### Which value of the biaxial strain in the (001) plane gives HfGeO4 (I4_1/a) the required minimum direct gap

We want the biaxial strain in the (001) plane that brings the minimum direct gap of HfGeO4 (I4_1/a) to 6.501 eV, with a tolerance of 0.030 eV. To find it, we run calculations with HSE06 in the unnamed plane-wave code at several settings. All crystal structures were first relaxed with r2SCAN, and the calculations were then done on those structures. Keep in mind that results can be obtained for -1.2, 0, +1.2 and +2.4 % only, so those are the settings we can check.

As a starting point we take 0 %, which gives 6.361 eV. The value is below the target, but a single run does not show the direction. A second run at −1.2 % gives 6.516 eV.

This is within the tolerance, so the search ends here. Interpolated between the calculated points, the exact value of 6.501 eV falls near −1.08 %.